**Screening crystals that contain calcium for a target band gap**

The question is which of 11 crystals that contain calcium has a band gap of 2.22 eV, within 0.10 eV. I answer it by calculating the candidates one after another with LDA in SIESTA. Before these calculations, the structures had been relaxed with PBEsol.

The following table lists the known mean atomic mass for each candidate.

\begin{tabular}{lr}
\hline
candidate & mean atomic mass (u) \\
\hline
CaCrO4 (I4\_1/amd) & 26 \\
Ca2MgAs2H4O10 (P-1) & 22 \\
Ca4PdO6 (R-3c) & 33 \\
CaMgS2 (R-3m) & 32 \\
CaRuO3 (cubic perovskite) & 38 \\
CaCrSe4 (I4\_1/amd) & 68 \\
CaCrS4 (I4\_1/amd) & 37 \\
CaMg3O4 (Pm-3m) & 22 \\
CaAl2Si2 (P4mm) & 30 \\
Ba2Ca5 (C2/m) & 68 \\
Ca3Li3SbAsP (P-6) & 41 \\
\hline
\end{tabular}

Earlier results for crystals that contain calcium indicate that the band gap tends to be smaller when the mean atomic mass is higher, so I chose candidates with this in mind.

1. I started with Ca2MgAs2H4O10. Its band gap comes out as 3.80 eV.
2. The value is above the target. I therefore chose CaRuO3, with its higher mean atomic mass of 38 u, and got 0.00 eV.
3. From a linear estimate over the last two runs, the mean atomic mass should be about 29 u. The closest remaining candidate is CaAl2Si2 at 30 u, which gives 0.00 eV.
4. The value is too low. So the next pick is CaCrO4, whose mean atomic mass is lower, at 26 u. It gives 2.23 eV.

I therefore ended the search here, since this is the crystal I set out to find.